Calculations with CP2K at the PBE+D3(BJ) level are applied to 9 oxygen vacancies in crystals that contain oxygen, one at a time, to find a crystal whose defect formation energy is 2.77 eV within 0.07 eV.

The table below lists the maximum shift of a host atom of each candidate, taken from earlier calculations.

```
candidate  crystal structure                                                                              defect  max. shift of a host atom (Å)
LiHO                       –                                                  O vacancy, sheet, cell of 23 atoms                           1.08
In2CdO4               spinel                                                         O vacancy, cell of 27 atoms                           0.33
Li2CdSiO4               C2/m  O vacancy (5-fold site), −2.4% biaxial strain in the (001) plane, cell of 23 atoms                           0.79
SiGeO4                C222_1                                           O vacancy (site 2 of 2), cell of 23 atoms                           0.44
GeSnO4                  Cmmm                                 O vacancy (next to 1 Ge and 2 Sn), cell of 23 atoms                           0.21
RbKSn2O3                R-3m                 O vacancy, +1% biaxial strain in the (0001) plane, cell of 27 atoms                           0.32
SiO2                    Pbcn                                                         O vacancy, cell of 23 atoms                           0.09
CuAuO                   Cmme                                                         O vacancy, cell of 23 atoms                           0.43
Si2GeSnO8               Cmmm                                 O vacancy (next to 1 Ge and 2 Si), cell of 23 atoms                           0.76
```

Among oxygen vacancies in crystals that contain oxygen, earlier results indicate that a larger maximum shift of a host atom mostly goes together with a higher defect formation energy, which served as a guide in selecting the next candidate.

1. Beginning with the O vacancy in Li2CdSiO4, one obtains a defect formation energy of 5.34 eV.
2. Because the last value is too high, the O vacancy in GeSnO4 is chosen next for its smaller maximum shift of a host atom of 0.21 Å, yielding 3.47 eV.
3. As the result exceeds the target, the search turns to a crystal with a smaller maximum shift of a host atom, namely the O vacancy in SiO2 (0.09 Å), and obtains 2.46 eV.

In this case the search was unsuccessful. Its guiding rule and the data gathered indicate that the wanted crystal would have a maximum shift of a host atom between 0.09 Å and 0.21 Å. Because no untested candidate lies within that interval, the search stopped at this point, with the O vacancy in SiO2's value of 2.46 eV as the nearest result.